We want to know at what biaxial strain in the (0001) plane the density of GaBP2 (P3m1) comes to 3.74 g/cm³, give or take 0.01 g/cm³. To find out, we run MACE-MPA-0+D3(BJ) in MACE. The settings we are able to run are 0, +1, +2 and +3 %, and no others.

The first run, at 0 %, gives 3.90 g/cm³. We know that stretching a crystal usually lowers its density. With the current value too high, that points towards +1 %, and the run there gives 3.85 g/cm³. Fitting a straight line to the last two points gives about +3.2 %. The closest setting we can use is +3 %, with a result of 3.74 g/cm³. That falls within the tolerance, so the search is finished.